The band gap of HfSeS (P3m1) as a function of shear strain between [1-100] and [0001]

We seek the shear strain between [1-100] and [0001] that brings the band gap of HfSeS (P3m1) to 0.462 eV. The tolerance is 0.006 eV. Calculations use PBE+D3(BJ) in VASP 6.6.1. Calculations are available only at 0, +2.25, +4.5 and +6.75 %.

The first run, at 0 %, gives 0.540 eV. The search began at an end of the available settings. That result exceeds the target. The next candidate is +2.25 %, on the only side left. It yields 0.507 eV. A linear estimate from the last two runs gives about +5.3 %. We run at +4.5 %, the closest setting, and obtain 0.476 eV. The last step went the right way but not far enough. The next run, at +6.75 %, gives 0.446 eV. No setting meets the tolerance. The target of 0.462 eV lies between the results for +4.5 % and +6.75 %, two neighbouring settings. The closer one is +4.5 %, with 0.476 eV. A straight line between the two results reaches the target near +5.5 %.